This search looks for the strain along [010] under uniaxial stress that brings the uniaxial stress of AlGaIn2SbAs3 (Pmm2) to 1.6 GPa, within 0.2 GPa, using PBEsol in VASP. Runs are possible only at -2, -1, +1 and +2 %.

Run one is at +1 % and gives 0.8 GPa. More stretching needs more tensile stress. With the current value too low, that points to +2 %, which gives 1.5 GPa. Close enough to 1.6 GPa, and the search stops here.